### A screen of crystals of space group Cm by formation energy

Among 10 crystals of space group Cm, the search looks for one with a formation energy of -0.8374 eV/atom (within 0.0400 eV/atom). Each candidate is calculated separately with PBE+D3(BJ) in the unnamed code.

Previous calculations provide the volume per atom of each candidate. They are summarised in the table below.

| candidate | volume per atom (Å³) |
|---|---|
| Sb3AsTe2Se3S | 27.1 |
| VBrCl | 22.2 |
| TiWSnSe6 | 21.9 |
| Al2GaIn3Se3S3 | 25.2 |
| VWMo2S6O2 | 16.1 |
| Nb4Te3S5 | 21.2 |
| Ta2PdSe3S3 | 20.0 |
| NbWSe2S2 | 19.1 |
| ZrHf3Se3S5 | 22.8 |
| BiSb3Te2Se3S | 28.5 |

Within crystals of space group Cm, previous results show a link between the two properties: a larger volume per atom mostly means a higher formation energy. The next candidate is chosen with this in mind.

The first candidate is TiWSnSe6, and its formation energy comes out as -0.5683 eV/atom. The last result is too high, so a crystal with a smaller volume per atom is next: Ta2PdSe3S3, whose volume per atom is 20.0 Å³. It gives -0.8297 eV/atom. This is the crystal that was looked for, found after two runs.